This section follows a search for the biaxial strain in the (001) plane that gives In2Ge2O7 (Fd-3m) a minimum direct gap of 2.4 eV, within 0.1 eV, the minimum direct gap being calculated with GLLB-SC in GPAW. It should be said that the structures were not relaxed in these calculations but had been relaxed beforehand with r2SCAN. Only the settings 0, +1.2, +2.4 and +3.6 % are open to calculation, which means that the value in question has to be located within this fixed set.

The first run, at 0 %, gives 3.3 eV. The search began at an end of the available settings, where the result proved too high. With every remaining option on the opposite side, the natural next step was +2.4 %, and it produced 2.7 eV. A linear estimate from the last two results places the target at about +3.6 %, so the next run is made at +3.6 %, the closest setting available, and gives 2.4 eV. This lies within the tolerance, and the search ends here.